Here the goal is a density of 7.38 g/cm³ for ZnWO4 (P2/c), to within 0.01 g/cm³, by adjusting the biaxial strain in the (001) plane. I did the calculations with MACE-MPA-0 in MACE. Runs are only possible at -0.5, 0, +0.5 and +1 %, so I'll stick to those.

At +0.5 % the first calculation gives 7.43 g/cm³. The current value is too high. I went to +1 % because stretching a crystal usually lowers its density, and that run returned 7.38 g/cm³. That meets the target within the tolerance, after two runs.